Finding the biaxial strain in the (001) plane at which Co2NiSi6 (I4/mmm) reaches a target density

The task is set for Co2NiSi6 (I4/mmm). At which biaxial strain in the (001) plane does its density come to 4.823 g/cm³, within 0.009 g/cm³? Calculations with PBE in the unnamed code are used to answer this. No settings other than -2.4, -1.2, 0, +1.2 and +2.4 % can be used for the runs.

At 0 %, a first value of 4.921 g/cm³ is obtained. The present value is too high. The side to search is set by a known relation: stretching a crystal usually lowers its density. Accordingly +2.4 % is used. It yields 4.824 g/cm³. This lies within the tolerance of the target. The search is finished after two runs.